The question is which of 11 crystals of space group P-3m1 has a longitudinal speed of sound equal to 4.33 km/s to within 0.10 km/s. Candidates are calculated one after another with PET-OMAD-S, using UPET. Each candidate is listed with its mean atomic mass, which does not need to be calculated.

```
candidate,mean atomic mass (u)
SrZn2P2,56.07
Y2O3,45.16
CaMg2Sb2,66.44
Al3AsP2,36.30
Hf2VN3,74.99
CaMg2As2,47.71
AgPt,151.48
AlAg,67.43
ZnPb2Te2S,127.84
CaMg2Bi2,101.33
Ti3Ta3Cu2Ru4,101.49
```

For crystals of space group P-3m1, earlier results indicate that mean atomic mass and longitudinal speed of sound mostly move in opposite directions: a higher mean atomic mass goes with a lower longitudinal speed of sound. This relation is used to select candidates.

The first candidate is AgPt. Its longitudinal speed of sound is 4.04 km/s. The value is too low. ZnPb2Te2S, with its lower mean atomic mass of 127.84 u, is calculated next and yields 3.18 km/s. For ZnPb2Te2S, the deviation from the target increased, against the expected tendency. This shows that mean atomic mass is not the only factor. The search proceeds. To raise the result, CaMg2Bi2 is chosen, whose mean atomic mass is lower (101.33 u). Its value is 3.43 km/s. Since the value falls short of the target, the search moves to a lower mean atomic mass. AlAg, at 67.43 u, gives 4.26 km/s. This is the crystal that was looked for. No further candidates are examined.